## Determination of the biaxial strain in its plane at which SnSe (single layer) attains a prescribed electron affinity

It is asked at which biaxial strain in its plane the electron affinity of SnSe (single layer) reaches 3.493 eV, within 0.006 eV. The question is answered by calculations with HSEsol in VASP. The structures used here had previously been relaxed with PBE. The settings open to calculation are restricted to 0, +0.75, +1.5 and +2.25 %.

The first run, at 0 %, gives 3.381 eV. A value that is too low was obtained in the first run, which used the end point of the range of settings. The remaining settings all lie on one side of it, and +1.5 % is taken next. It gives 3.456 eV.

A straight line through the last two runs reaches the target at about +2.24 %. The nearest available setting is +2.25 %, which gives 3.497 eV. Since this falls within the tolerance, the search is complete, three runs having been made.